Searching films that contain magnesium for a target band gap

The target is a band gap of 3.06 eV, within 0.10 eV. There are 14 films that contain magnesium to choose from. Candidates are calculated one by one, using PBEsol in VASP.

We start from known values. Earlier calculations give the mean nearest-neighbour distance of all candidates, listed here.

| candidate | crystal structure | film | mean nearest-neighbour distance (Å) |
|---|---|---|---|
| Mg3Te2S(11-20) | P-3m1 | 4.0 Å | 2.5531 |
| Mg3Ag(0001) | P6_3/mmc | 7.3 Å | 2.9687 |
| MgZn3S4(100) | Pmn2_1 | 9.6 Å | 2.2959 |
| SrMg4PbC2O2(11-20) | – | 8 Å, Pb at the surface | 2.1141 |
| MgZn3Hg2O6(100) | C2 | 10.1 Å | 1.9576 |
| MgTe(10-10) | wurtzite | 11.9 Å | 2.7396 |
| MgZn2O3(010) | Imm2 | 4.8 Å | 1.8820 |
| Mg3Au(0001) | P6_3/mmc | 12.7 Å | 2.7377 |
| MgZn2CdS4(11-20) | R3m | 7.8 Å | 2.3168 |
| MgF2(110) | rutile | 13.1 Å | 1.9538 |
| MgCdHgTe3(010) | Imm2 | 4.6 Å | 2.7401 |
| Mg2SnO4(010) | Pbam | 14.7 Å | 1.9939 |
| MgMnS2(001) | – | 10 Å, Mn at the surface | 2.4990 |
| Mg3Pd(111) | Cu3Au type | 9.6 Å | 2.8107 |

Earlier results cover films that contain magnesium. In them, the band gap is mostly smaller where the mean nearest-neighbour distance is larger. This helps decide which candidate to try.

Start with Mg3Au(0001). The calculation gives 0.00 eV. The value falls short. So the search moves to a smaller mean nearest-neighbour distance. Next is Mg2SnO4(010), with 1.9939 Å. It yields 3.00 eV. This meets the target. The crystal is Mg2SnO4(010), with 3.00 eV.